This page records a search among 11 crystals of space group I-4m2 for an effective electron mass of 0.29 mₑ (tolerance 0.02 mₑ). Calculations were done one by one with PBE in GPAW 26.7.0.

I collected the band gap of the candidates from earlier calculations in this table:

| candidate | band gap (eV) |
|---|---|
| CsRb2KI2Br2 | 3.8 |
| Hf2SiGeO8 | 4.7 |
| HfSi2SnO8 | 2.7 |
| CsRbK2I2Br2 | 3.8 |
| MgZn2Se2S | 1.8 |
| HfTiSi2O8 | 2.5 |
| GaIn2P3 | 0.6 |
| AlIn2AsP2 | 0.7 |
| Si4GeSn | 0.3 |
| AlTlH4 | 2.3 |
| BeCd2Te2Se | 0.9 |

The choice follows a trend seen earlier among crystals of space group I-4m2, where a larger band gap mostly goes with a larger effective electron mass.

First candidate: CsRbK2I2Br2, with 0.38 mₑ. To bring the value down I chose HfSi2SnO8, with a smaller band gap (2.7 eV). It gives 0.41 mₑ. HfSi2SnO8 did not follow the rule of thumb and moved away from the target, so band gap alone does not decide it. The search goes on. Since the result is above the target, I picked HfTiSi2O8, with a smaller band gap of 2.5 eV. Its result is 3.51 mₑ. HfTiSi2O8 broke the rule of thumb, moving away from the target, so band gap is only a rough guide. The search continued. To bring the value down I chose Si4GeSn, with a smaller band gap (0.3 eV). It gives 0.29 mₑ. This crystal is the match, and the search is finished after four runs.